## Finding the pressure that gives Cs2AgBiBr6 (Fm-3m) a set band gap

At which pressure would the band gap of Cs2AgBiBr6 (Fm-3m) come to 1.20 eV, within 0.08 eV? We answered this with r2SCAN runs in the unnamed plane-wave code. Only the settings -2, -1, 0, 1.8, 4.2, 9, 18, 30, 45 and 60 GPa were accessible to the calculations.

We started at 0 GPa, which gave 1.67 eV. Too high, with no direction known from one run: the next run was at 30 GPa and gave 0.62 eV.

From a straight line through the last two points, the target lay at about 13.4 GPa. The run at 9 GPa, the nearest setting, gave 1.24 eV. That result lay close enough to the target of 1.20 eV, so no further runs were made.